For Sn5Te3Se2 (R-3m), we ask which strain along [0001] under uniaxial stress gives a uniaxial stress of 0.46 GPa, with a tolerance of 0.10 GPa, and answer it with LDA runs in SIESTA. Runs can be performed at -2.4, -1.2, +1.2 and +2.4 %, but not at any intermediate setting.

A first run at +2.4 % gives 1.01 GPa. So far the value is too high. We know that more stretching needs more tensile stress, so the search continues with -1.2 % and obtains -0.57 GPa.

The last two runs suggest, on a straight line, a setting of about +1.1 %. We use +1.2 % and get 0.52 GPa. This lies within the tolerance, which completes the search.

For reference, all of these runs are collected below in the order they were carried out.

```
strain (%),uniaxial stress (GPa)
2.4,1.01
-1.2,-0.57
1.2,0.52
```